# Search over strain along [110] under uniaxial stress for a target volume per atom of Al4SbAsP2 (P-42m)

The question addressed is at which strain along [110] under uniaxial stress the volume per atom of Al4SbAsP2 (P-42m) reaches 23.590 Å³, within 0.030 Å³. This is answered by PBE calculations in VASP. For this question, results can be obtained at -3.6, -2.4, -1.2 and 0 % only.

A first run was made at −2.4 %, giving 23.352 Å³.

It is known that stretching a crystal usually gives it more volume. As the current value is too low, −1.2 % is chosen for the next run, and a value of 23.504 Å³ is obtained.

According to a straight line through the last two points, the target lies at about −0.5 %. A run at the nearest setting, 0 %, yielded 23.652 Å³.

The target of 23.590 Å³ lies between the results for −1.2 % and 0 %, which are neighbouring settings, but neither result is within the tolerance. The closest result, 23.652 Å³, is obtained with 0 %. A straight line between the two results reaches the target at about −0.5 %.